There are 11 crystals of space group Amm2 to choose from. We want one with a longitudinal speed of sound of 4.38 km/s, give or take 0.10 km/s. We calculate one candidate at a time with SevenNet-0+D3(BJ) in SevenNet 0.13.0.

We already know the mean atomic mass for all candidates. The table shows these values.

| candidate | mean atomic mass (u) |
|---|---|
| KScSn2O6 | 42 |
| KLaTi2O6 | 37 |
| KLaSn2O6 | 51 |
| Rb3KNi2O4 | 48 |
| Li8SiGeO8 | 16 |
| Sr2ZrTiO6 | 41 |
| RbK3Ni2O4 | 38 |
| ScTaPb2O6 | 74 |
| Bi4BrCl3O4 | 91 |
| GaCuS2 | 49 |
| HfTiPb2O6 | 74 |

I used a trend from earlier results for crystals of space group Amm2. In these, a higher mean atomic mass mostly comes with a lower longitudinal speed of sound. Our first candidate is Bi4BrCl3O4, with a calculated longitudinal speed of sound of 3.20 km/s. Since the result is too low, we look for a lower mean atomic mass. HfTiPb2O6 has 74 u. Its result is 4.41 km/s. This is within the tolerance of the target. So this is the crystal we were looking for.